Screening lanthanum-doped crystals by substitution energy

We look for a crystal among 13 lanthanum-doped crystals whose substitution energy is 0.4 eV, within 0.1 eV. The substitution energy is calculated with PBE, using GPAW, for one candidate after the other. From earlier calculations, the candidates have the following values of change in volume per atom.

| candidate | crystal structure | defect | change in volume (%) |
|---|---|---|---|
| SrC2 | I4/mmm | La-doped, cell of 24 atoms | -2.31 |
| RbCu4S3 | P4/mmm | La-doped, cell of 32 atoms | -5.55 |
| ZrSiC2 | P6_3mc | La-doped, cell of 32 atoms | 2.20 |
| SrGa2 | P6/mmm | La-doped, cell of 24 atoms | -1.42 |
| BaSi2 | CdI2 type | La-doped, cell of 27 atoms | -2.14 |
| SrAlGaTe4 | I222 | La-doped, cell of 28 atoms | -1.80 |
| Ca2Ge | I4/mmm | La-doped, +1.5% biaxial strain in the (001) plane, cell of 24 atoms | 0.13 |
| Li | bcc | La-doped, cell of 54 atoms | 1.88 |
| CeB6 | Pm-3m | La-doped, cell of 28 atoms | 0.69 |
| CaCeZr2O7 | Imma | La-doped, cell of 44 atoms | 3.48 |
| SrIn2P2 | P6_3/mmc | La-doped, cell of 30 atoms | 0.46 |
| SrGe2 | CdI2 type | La-doped, cell of 27 atoms | -1.03 |
| BaCuRuAs2 | I-4m2 | La-doped, cell of 25 atoms | -2.65 |

For lanthanum-doped crystals, a larger change in volume per atom has mostly gone together with a higher substitution energy in earlier results, and this helps us decide which candidate to try.

First, we calculate La-doped ZrSiC2. The result is 2.8 eV. That is too high. Moving to a smaller change in volume per atom, we take La-doped BaCuRuAs2, whose change in volume per atom is -2.65 %. Its result is -0.1 eV. From a linear estimate, a change in volume per atom of about -1.81 % should hit the target. Of the remaining crystals, La-doped SrAlGaTe4 is closest at -1.80 %, and its result is 0.4 eV. The search ends here, as this crystal matches what we were looking for.